The question is which of 13 films that contain fluorine has an electron affinity of 2.972 eV, within 0.100 eV. I calculate the electron affinity with PBE in CP2K 2026.2, one candidate at a time.

I collected the band gap of the candidates from earlier calculations in the following table.

```
candidate        crystal structure                     film  band gap (eV)
RbKGeF6(11-20)                P3m1                    8.8 Å            5.2
Ca2BrF3(010)                     –   8 Å, Br at the surface            2.3
KNaY2F8(11-20)                   –   8 Å, Na at the surface            6.5
LiAgF2(110)                  I-42d                    9.2 Å            1.9
Cs2PtBr4F2(110)                  –    8 Å, F at the surface            1.7
CaF2(111)                 fluorite                   12.6 Å            6.7
Sr2Cl3F(010)                     –   13 Å, F at the surface            5.0
SrCa2Br2F4(110)                  –  10 Å, Br at the surface            4.3
SrBrF(100)                  P4/nmm                   10.4 Å            4.2
SrCa2F6(110)                     –   10 Å, F at the surface            6.5
LuYSe2F2(11-20)               R-3m                    8.1 Å            2.2
Sr2Ca2H7F(010)                   –   14 Å, F at the surface            3.1
RbAsF6(11-20)                  R-3                    3.9 Å            4.9
```

Earlier results for films that contain fluorine show that those with a larger band gap mostly have a smaller electron affinity. This relation guides the choice among the candidates.

1. The first calculation, for Cs2PtBr4F2(110), gives an electron affinity of 4.149 eV.
2. That is too high, so the next candidate should have a larger band gap. I chose Sr2Ca2H7F(010), whose band gap is 3.1 eV. It gives 0.986 eV.
3. A linear estimate from the last two results points to a band gap near 2.2 eV. The closest remaining crystal is LuYSe2F2(11-20), at 2.2 eV, which gives 3.018 eV.

That matches the target of 2.972 eV, and the search ends after three runs.